### Finding the pressure that gives TiN (rock salt) a chosen lattice parameter a

We want the pressure at which TiN (rock salt) has a lattice parameter a of 4.227 Å. A deviation of up to 0.002 Å is acceptable. The calculations use PW91 in VASP 6.6.1. Only the settings 0, 1.5, 3, 4.5 and 6 GPa are open to us.

At 3 GPa, the first run yields 4.235 Å. At this point the value is too high. A known fact helps here: pressure usually shortens the lattice parameters. It points the search toward 4.5 GPa. The value for 4.5 GPa is 4.227 Å. That result is close enough to the target of 4.227 Å. The search stops here.